Screening crystals that contain vanadium for a target density of states near the Fermi level

Using PBEsol in Quantum ESPRESSO 7.5, candidates from 11 crystals that contain vanadium are calculated one after another to find a density of states near the Fermi level of 0.32 states/eV per atom, within 0.02 states/eV per atom. The table below lists the volume per atom for each candidate, taken from earlier calculations.

| candidate | structure | volume per atom (Å³) |
|---|---|---|
| VSnH | P-6m2 | 12.3 |
| Hf3V2N5 | Immm | 10.3 |
| V3Rh | Pm-3n | 13.1 |
| VMn2Si | Heusler | 11.0 |
| V2SeO2 | I4_1md | 14.3 |
| Nb4VC2N3 | P-6m2 | 10.5 |
| VFeO4 | Cmmm | 9.1 |
| VRh | P4/mmm | 13.2 |
| VPbH8 | Amm2 | 8.3 |
| VPbS2 | P6_3/mmc | 19.5 |
| Ti2VC2N | I4mm | 9.3 |

In earlier results for crystals that contain vanadium, the density of states near the Fermi level is mostly higher where the volume per atom is larger. This is used to choose the next candidate. The first candidate is Nb4VC2N3, with a density of states near the Fermi level of 0.49 states/eV per atom. Too high. Next comes VPbH8, whose volume per atom is smaller, at 8.3 Å³, and its result is 0.32 states/eV per atom. This crystal is the one the search was looking for, found after two runs.